### Screening films with (110) faces by electron affinity

Among 9 films with (110) faces, we want the one that reaches an electron affinity of 4.528 eV, within 0.040 eV. We compute the electron affinity with PBE in the unnamed code, one crystal after another. Earlier calculations tell us the band gap of all the candidates. Let us write them down.

\begin{tabular}{lrrr}
\hline
candidate & crystal structure & film & band gap (eV) \\
\hline
BeS(110) & zinc blende & 15.5 Å & 2.786 \\
Ga2Ag2S3O(110) & – & 8 Å, O at the surface & 1.086 \\
ZnSe(110) & zinc blende & 6.1 Å & 1.913 \\
MgO(110) & rock salt & 14.9 Å & 2.125 \\
AlAgSe2(110) & I-42d & 4.3 Å & 2.588 \\
HfSiO4(110) & I4\_1/amd & 9.4 Å & 4.404 \\
InAs(110) & zinc blende & 19.6 Å & 0.270 \\
Pb2SeS(110) & P4mm & 15.3 Å & 0.794 \\
Ge(110) & diamond & 10.2 Å, H-capped & 0.596 \\
\hline
\end{tabular}

Here the band gap helps us. For films with (110) faces, earlier results show that a larger band gap mostly means a smaller electron affinity, so we pick candidates accordingly. Our first calculation, for Pb2SeS(110), gives an electron affinity of 3.711 eV. Since we're below the target, we try InAs(110), with its smaller band gap of 0.270 eV. It gives 4.552 eV. This crystal meets 4.528 eV, and we need to look no further.